Setting the net spin moment per atom of LaZnNi4 (P-6m2) by means of share of Ni replaced by Co

This section looks for the share of Ni replaced by Co that gives LaZnNi4 (P-6m2) a net spin moment per atom of 0.8 μB, within 0.1 μB. All runs use PBE in SIESTA. Before these calculations, all structures were relaxed with PBEsol. Calculations are available only at 12.5, 50, 75 and 100 %.

At 50 %, the first run gives 0.4 μB. The value so far is below the target. The direction of change is not yet known. A second run at 12.5 % gives 0.1 μB. The last two runs define a straight line. It meets the target at about 100 %. The next run is at 100 %, the nearest available setting, and gives 0.8 μB. This is within the tolerance. The search ends here.